### Tuning the transverse speed of sound of BN (zinc blende) through the share of N replaced by As

To find the share of N replaced by As at which BN (zinc blende) attains a transverse speed of sound of 7.0 km/s, within 0.3 km/s, we performed a series of PET-OMAD-S calculations with UPET. Since runs are possible only at 0, 25, 50, 75 and 100 %, the answer is restricted to these values.

At 0 %, the initial run gives 9.8 km/s.

With the first run at the edge of the range giving too high a value, the search could continue in one direction only, and the run at 50 % then gave 5.3 km/s.

The straight line defined by the last two results crosses the target at approximately 31 %, so the next run was made at 25 %, the nearest available setting. It yields 6.9 km/s.

This value lies within the tolerance, so the search was complete after three runs.